Among 8 crystals with the rock-salt structure, I look for one with a transverse speed of sound of 2.153 km/s, within 0.100 km/s, calculating one candidate at a time with rSCAN in GPAW. Each candidate's mean atomic mass, already known beforehand, is in the table below.

```
candidate,mean atomic mass (u)
TlCl,119.91
AlN,20.49
PbTe,167.40
TlI,165.64
RbBr,82.69
TlBr,142.14
BaSe,108.15
InN,64.41
```

The choice follows a trend from earlier results for crystals with the rock-salt structure: a higher mean atomic mass mostly comes with a lower transverse speed of sound.

AlN goes first, at 7.632 km/s. That is too high, so I take a crystal with a higher mean atomic mass next: TlBr, whose mean atomic mass is 142.14 u. It gives 1.009 km/s. Going by a straight line through the last two results, the target lies near a mean atomic mass of 121.13 u. The closest remaining candidate is TlCl, at 119.91 u, which gives 1.055 km/s. Since the result lies below the target, I pick BaSe, whose mean atomic mass is lower at 108.15 u. It gives 2.183 km/s. This meets the target 2.153 km/s within the tolerance, and the search ends with this crystal.